# Biaxial strain in the (0001) plane as a means of setting the density of BN (wurtzite)

This page records a search for the biaxial strain in the (0001) plane that brings the density of BN (wurtzite) to 3.45 g/cm³ (tolerance 0.01 g/cm³), using PBEsol as implemented in Quantum ESPRESSO 7.5. Results can be obtained at -0.75, 0, +0.75 and +1.5 %, but not at intermediate or further settings.

At 0 %, the initial calculation yields 3.50 g/cm³. The result up to this point is too high. Given that stretching a crystal usually lowers its density, the setting +1.5 % is taken next, and it gives 3.41 g/cm³. A straight line through the last two runs reaches the target at about +0.83 %. The nearest available setting, +0.75 %, gives 3.45 g/cm³. This result is close enough to the target, within the stated tolerance, and the search ends at this point.